We searched 12 crystals of space group Amm2 for one with a Sommerfeld coefficient of 3.270 mJ/(K²·mol of atoms), within 0.300 mJ/(K²·mol of atoms), calculating the Sommerfeld coefficient of each candidate in turn with PBEsol+DMFT in w2dynamics. The calculations started from crystal structures that had been relaxed with r2SCAN. The DMFT results are for the paramagnetic state at 600 K.

We started from the quasiparticle mass enhancement of the candidates, which earlier calculations had already provided, as given below.

| candidate | mass enhancement |
|---|---|
| Ta2VN3 | 1.2 |
| VW2CN2 | 1.1 |
| Hf2TiTaN2 | 1.0 |
| Mn3Al2Re | 1.5 |
| WMoSi2Ge2 | 1.0 |
| ZrTiW2N2 | 1.0 |
| NbW2CN2 | 1.0 |
| Ni2BC | 1.4 |
| Co5W | 1.9 |
| Ta2NbN3 | 1.0 |
| Cr3Rh5 | 2.3 |
| TiVB2 | 1.2 |

Among crystals of space group Amm2, earlier results indicated that the Sommerfeld coefficient was mostly larger where the quasiparticle mass enhancement was larger. The search was guided by this. First, WMoSi2Ge2 was calculated, giving a Sommerfeld coefficient of 0.234 mJ/(K²·mol of atoms). The result was below the target, and we moved to a larger quasiparticle mass enhancement with Mn3Al2Re (1.5), which gave 2.790 mJ/(K²·mol of atoms). The value fell short of the target, so the search turned to a crystal with a larger quasiparticle mass enhancement, Co5W at 1.9. The result was 8.325 mJ/(K²·mol of atoms). No crystal was found. The guiding rule, together with the values obtained so far, narrowed the expected quasiparticle mass enhancement to the range from 1.5 to 1.9, yet no candidate left untried lay within it. The nearest value came from Mn3Al2Re, which gave 2.790 mJ/(K²·mol of atoms).